Adjusting biaxial strain in the (0001) plane to reach a chosen maximum atomic spin moment in VSn4SeS9 (P3m1)

Task: find the biaxial strain in the (0001) plane at which the maximum atomic spin moment of VSn4SeS9 (P3m1) reached 1.308 μB, within 0.010 μB. Calculations were run with PBE+D3(BJ) in VASP. Settings available for the runs: -2.4, -1.2, 0, +1.2 and +2.4 %. Nothing in between could be run.

Started at 0 %. Result: 1.230 μB. Too low. With only one point the direction was not known, so a second run followed at −1.2 %, giving 1.189 μB. From a straight line through the last two points, the target lay at about +2.3 %. At +2.4 %, the nearest available setting, the result was 1.374 μB. Fitting a straight line to the last two runs gave about +1.1 %. The closest setting on hand, +1.2 %, was run next and gave 1.302 μB. The result lay within the tolerance, so the search stopped there.